For HfMoN2 (Pnnm), the goal is a density of 11.71 g/cm³ within 0.01 g/cm³, and PBEsol calculations in VASP are used to find the strain along [010] under uniaxial stress that achieves it. Runs were possible at -1, -0.5, 0, +0.5 and +1 % and at no other settings, which limits the question to these points.

A first calculation at 0 % gives 11.74 g/cm³. The value so far was too high. Because stretching a crystal usually lowers its density, the next run used +1 %, which gave 11.68 g/cm³.

The straight line through the two latest points crosses the target at about +0.50 %, and the nearest available setting, +0.5 %, yields 11.71 g/cm³. The value is therefore acceptable, and the search concludes after three runs in total.